Which of the films with (11-20) faces meets a set ionisation energy

Which of 9 films with (11-20) faces has an ionisation energy of 4.35 eV, within 0.03 eV? We calculate the ionisation energy one candidate at a time with BLYP in VASP 6.6.1. Structural relaxation was done separately, with PBE.

Known values of the band gap, taken from earlier calculations, are given for all candidates in the table.

```
candidate	crystal structure	film	band gap (eV)
SnPbTe2(11-20)	R-3m	9.2 Å	0.759
CaCd2As2(11-20)	P-3m1	6.7 Å	0.174
Pb5SeS4(11-20)	R-3m	8.6 Å	1.327
MgSnAs2(11-20)	R3m	4.3 Å	1.231
CdTe(11-20)	wurtzite	11.7 Å	1.357
InAuTe2(11-20)	R3m	9.3 Å	0.731
GaCuAsBr(11-20)	R3m	8.1 Å	1.303
MgZnO2(11-20)	P3m1	9.9 Å	2.143
CdPbTe2(11-20)	R-3m	9.0 Å	0.726
```

Earlier results for films with (11-20) faces show that those with a larger band gap mostly have a higher ionisation energy. This guides the choice of candidates.

First up is GaCuAsBr(11-20): 4.99 eV. The value lies above the target. Next is CdPbTe2(11-20), whose band gap of 0.726 eV is smaller, and it gives 4.58 eV. The linear estimate from the last two results is a band gap of about 0.402 eV. CaCd2As2(11-20), with 0.174 eV, is nearest among those left and gives 4.18 eV. In short, no crystal was found for the target of 4.35 eV after three runs. Judging by the results and the search rule, the band gap should lie between 0.174 eV and 0.726 eV, and no candidate left untried lies there. The closest so far is CaCd2As2(11-20)'s 4.18 eV.